### Selecting from crystals that contain titanium by minimum direct gap

Which of 14 crystals that contain titanium has a minimum direct gap of 1.260 eV, within 0.090 eV? To answer this, we calculate the minimum direct gap with r2SCAN+rVV10 in VASP 6.6.1, one candidate at a time. The crystal structures were relaxed beforehand with PBE+D3(BJ), a different method from the one used for these values.

We start from the mean atomic mass, which is known for all candidates. It is listed here:

```
candidate	structure	mean atomic mass (u)
TiPtS4	C2/m	62
TiCl4	P2/c	38
HfTiI8	P2	124
TiPbN2	P3m1	71
HfTiS6	Pm	52
TiSO	P-4m2	32
Ti2Cd2P3Cl3	C2/m	52
TiSn2S6	P-3m1	53
TiSnSe4	P2_1/m	80
TiSnSe2S2	P3m1	65
ZrHf2TiS8	P2/m	63
HfTiCl8	P2	51
TiSnS4	P-3m1	49
Ti2BrN2Cl	Pmm2	40
```

The choice is guided by earlier results for crystals that contain titanium. In these, a higher mean atomic mass mostly comes with a smaller minimum direct gap. For the first candidate, Ti2BrN2Cl, the minimum direct gap is 0.899 eV. Below the target: a lower mean atomic mass is needed, and TiSO, at 32 u, gives 1.219 eV. This matches the target within the tolerance, so this crystal is the one we were looking for.